I have 8 crystals of the CsCl type to choose from, and I want one with a Debye temperature of 332 K within 5 K. I compute the Debye temperature for one candidate at a time, with PET-MAD-S 1.6 in UPET.

Before choosing, I collected the mean nearest-neighbour distance of each candidate from earlier calculations, as shown in the following table.

| candidate | mean nearest-neighbour distance (Å) |
|---|---|
| LaCd | 3.392 |
| LaMg | 3.449 |
| AlRu | 2.581 |
| ScCd | 3.059 |
| ScAg | 2.964 |
| YCd | 3.237 |
| NbMo | 2.797 |
| MgAu | 2.839 |

I used a trend from earlier results for crystals of the CsCl type. Those with a larger mean nearest-neighbour distance mostly have a lower Debye temperature.

The first candidate is MgAu, with a Debye temperature of 214 K. Since the result is too low, I moved to AlRu, whose mean nearest-neighbour distance is smaller at 2.581 Å. The result is 513 K. A straight line through the last two results puts the target at a mean nearest-neighbour distance of about 2.737 Å. Of the remaining candidates, NbMo comes nearest (2.797 Å), and it gives 333 K. This crystal meets the target of 332 K, and I stopped the search here.